Among 14 crystals that contain aluminium, I wanted to find one with a band gap of 1.4 eV, allowing 0.2 eV. Rather than calculating all of them, I computed the band gap with r2SCAN+rVV10 in the unnamed plane-wave code for one candidate after another.

The table below gives the formation energy for each candidate, as obtained in earlier calculations.

| candidate | formation energy (eV/atom) |
|---|---|
| TiAlNiCu (F-43m) | −0.5053 |
| AlGaAg2S4 (Ama2) | −0.7160 |
| TaNbAl2Pb4O12 (I4/mmm) | −2.4463 |
| SrAlGaSe4 (P4/nbm) | −1.3450 |
| TaAlO4 (Cmc2_1) | −2.9852 |
| Al3CoNi2 (P-3m1) | −0.5945 |
| AlGa3Bi2As2 (Cmm2) | −0.1668 |
| TiTaAl2 (P2/m) | −0.1416 |
| MnCrAl2Cl4O4 (Fmm2) | −2.3048 |
| AlN (WC type) | −0.8139 |
| TaAlC2 (P4/mmm) | −0.2468 |
| AlN (wurtzite) | −1.6804 |
| ScAl3Ga2N6 (C2/m) | −1.1780 |
| Al4Se3S (P3m1) | −0.8739 |

To choose among the candidates, I rely on a trend seen in earlier results for crystals that contain aluminium: where the formation energy is higher, the band gap is mostly smaller. For SrAlGaSe4, the first candidate, I obtain 2.3 eV. Since the value exceeds the target, the next candidate should have a higher formation energy. I chose Al4Se3S (−0.8739 eV/atom) and obtained 1.5 eV. This is the crystal I was looking for, so the search ends here, after two runs.